### Search over share of Se replaced by S for a wanted lattice parameter a of Rb2Se (antifluorite)

The share of Se replaced by S at which the lattice parameter a of Rb2Se (antifluorite) reaches 8.115 Å, within 0.010 Å, was determined by calculations with PBE in VASP. The settings at which runs are possible are limited to 0, 25, 50, 75 and 100 %.

First, a run at 25 % was made, giving 8.049 Å. Too low a value was obtained, and one run does not show which way to go. A second run at 0 % gave 8.121 Å. With this result the target of 8.115 Å is reached within the tolerance, and the search was ended after two runs. From interpolation between the runs, about 2.1 % would be needed for exactly 8.115 Å.